# Screening crystals of four elements for a target effective hole mass

The task was to identify which of 9 crystals of four elements has an effective hole mass of 0.647 mₑ within 0.070 mₑ. The effective hole mass was computed successively for individual candidates with PBEsol in GPAW 26.7.0. The structures entering these calculations had been optimized with LDA. Values of the band gap from earlier calculations are collected for all candidates in the following table.

| candidate | structure | band gap (eV) |
|---|---|---|
| Sr2HfTiO6 | I4/m | 2.8 |
| Li2NbBiO6 | R-3 | 1.7 |
| Lu2ScGaS6 | P-6m2 | 0.7 |
| Ta2VSbO10 | Pm | 0.9 |
| HfSi4GeN8 | R3m | 1.5 |
| LuAl2GaO6 | R3 | 4.4 |
| Zr2SnPbO6 | Pmm2 | 1.5 |
| Al3SbAsP | Imm2 | 1.0 |
| NaLiTa2O6 | Cmmm | 2.3 |

For crystals of four elements, earlier results indicate that the effective hole mass is mostly larger where the band gap is larger. The search made use of this relation.

The calculation for Lu2ScGaS6, taken first, gives 0.287 mₑ.

The value lies below the target. The next candidate, HfSi4GeN8, has a larger band gap of 1.5 eV and gives 0.677 mₑ.

This crystal thus satisfies the target of 0.647 mₑ within the tolerance and is the one sought.